Strain along [110] under uniaxial stress required for a given volume per atom in InSb (zinc blende)

For InSb (zinc blende), the strain along [110] under uniaxial stress is varied until the volume per atom comes to 34.3 Å³ within 0.1 Å³. Method: HISS+SOC, program: the unnamed code. The available settings are limited to 0, +1.2, +2.4 and +3.6 %.

Starting at +3.6 %, a value of 34.8 Å³ is found. Because stretching a crystal usually gives it more volume, and the value obtained so far is too high, the search was moved to +2.4 %. This run gave 34.7 Å³.

The value moved toward the target without reaching it. At 0 %, further along, 34.3 Å³ is obtained. The value is within the tolerance, and the search was stopped here, after three runs.

All runs are collected below in the order performed.

```
strain (%)	volume per atom (Å³)
3.6	34.8
2.4	34.7
0	34.3
```